## Solving for the pressure at which TiAg (P4/nmm) reaches a target lattice parameter a

The pressure is varied for TiAg (P4/nmm). The aim is a lattice parameter a of 2.848 Å, with a tolerance of 0.002 Å. VASP computes each run with PBEsol. We can run the calculation at 0, 1.5, 3 and 6 GPa, and at no other setting.

At 0 GPa, the first run yields 2.872 Å. The value so far is too high. We know that pressure usually shortens the lattice parameters. The next setting is therefore 3 GPa. It gives 2.849 Å. The target of 2.848 Å is met within the tolerance. The search stops here.